To find the biaxial strain in the (0001) plane at which Hf2Se3S (P3m1) has a density of 7.768 g/cm³ within 0.010 g/cm³, runs at several settings are calculated with LDA in GPAW 26.7.0. Calculations are available only at -1.5, -1, -0.5 and 0 %.

A first run at 0 % yields 7.670 g/cm³. So far the value is too low. It is known that stretching a crystal usually lowers its density, and this points to -0.5 % as the next setting. The calculation there gives 7.730 g/cm³. A linear estimate from the two latest runs gives about -0.82 %. Running at -1 %, the closest available setting, yields 7.791 g/cm³. No available setting meets the target of 7.768 g/cm³. Its value lies between the results for the neighbouring settings -1 % and -0.5 %, but both miss the tolerance. The nearest is -1 %, at 7.791 g/cm³, and a linear interpolation places the target at about -0.81 %.